**Selecting from crystals that contain magnesium by maximum zone-centre phonon frequency without LO shift**

We seek a crystal among 12 crystals that contain magnesium with a maximum zone-centre phonon frequency without LO shift of 266.5 cm⁻¹, within 30.0 cm⁻¹. The maximum zone-centre phonon frequency without LO shift is computed for one candidate at a time. The calculations use BEEF-vdW in VASP.

From earlier calculations we have the following mean nearest-neighbour distances.

```
candidate	structure	mean nearest-neighbour distance (Å)
Mg2NbAlO6	Fm-3m	2.03
MgO	rock salt	2.13
Mg2AlAgSe4	I-42m	2.50
MgSnPbS3	P3m1	2.83
Mg2Sc2Te2S3	P-3m1	2.58
Mg2Al2Te2S3	P-3m1	2.45
MgBeGe2As4	I-4	2.39
MgHf3N4	Pm-3m	2.25
MgBePb2As4	I-4	2.46
MgSn3C4N8	R-3m	1.54
MgSnPbTe3	P3m1	3.15
MgBeSi2As4	I-4	2.38
```

Earlier results for crystals that contain magnesium show a pattern. Those with a larger mean nearest-neighbour distance mostly have a lower maximum zone-centre phonon frequency without LO shift. This guides the choice.

MgHf3N4 is calculated first. Its maximum zone-centre phonon frequency without LO shift is 523.7 cm⁻¹. Too high. The next candidate needs a larger mean nearest-neighbour distance. We take MgBePb2As4, at 2.46 Å. The result is 467.9 cm⁻¹. The result lies above the target. So we move to a larger mean nearest-neighbour distance. Mg2Sc2Te2S3, with 2.58 Å, gives 453.7 cm⁻¹. The value is too high. We choose MgSnPbS3, whose mean nearest-neighbour distance is larger, at 2.83 Å. It returns 273.9 cm⁻¹. This crystal meets the target of 266.5 cm⁻¹. The search stops here.